The aim is to find, among 13 crystals of four elements, a crystal whose volume per atom is within 0.600 Å³ of 16.199 Å³. Each candidate is calculated in turn with PBE in CP2K. The mean atomic mass of each candidate is already known:

```json
[
  {"candidate": "Y2ScTaO7", "structure": "Cmmm", "mean atomic mass (u)": 47},
  {"candidate": "CaTiMoO6", "structure": "P312", "mean atomic mass (u)": 31},
  {"candidate": "Si4GeSnC2", "structure": "Pm", "mean atomic mass (u)": 41},
  {"candidate": "TiTaCrC", "structure": "P-3m1", "mean atomic mass (u)": 73},
  {"candidate": "Zr2InCoNi", "structure": "Cmmm", "mean atomic mass (u)": 83},
  {"candidate": "La2TiMoN4", "structure": "P-6m2", "mean atomic mass (u)": 60},
  {"candidate": "GaIn3As2P2", "structure": "Pm", "mean atomic mass (u)": 78},
  {"candidate": "GaIn5As3P3", "structure": "Cm", "mean atomic mass (u)": 80},
  {"candidate": "AlPd2Ir2As", "structure": "P4mm", "mean atomic mass (u)": 117},
  {"candidate": "GaIn4As2P3", "structure": "R3m", "mean atomic mass (u)": 77},
  {"candidate": "ZrSi2GeO8", "structure": "Cmm2", "mean atomic mass (u)": 29},
  {"candidate": "Al6Ni4CuPt", "structure": "Pm", "mean atomic mass (u)": 55},
  {"candidate": "ZrHf2NbO8", "structure": "Pmm2", "mean atomic mass (u)": 56}
]
```

Since earlier results for crystals of four elements show that a higher mean atomic mass mostly goes with a larger volume per atom, the choice follows this trend.

1. GaIn4As2P3 comes first and gives 26.796 Å³.
2. This is too high, so a crystal with a lower mean atomic mass follows: CaTiMoO6 (31 u), which gives 13.039 Å³.
3. A linear estimate from the last two results places the target at a mean atomic mass of about 42 u. The closest remaining candidate is Si4GeSnC2, at 41 u, which gives 16.756 Å³.

It is thus the crystal sought, identified after three runs.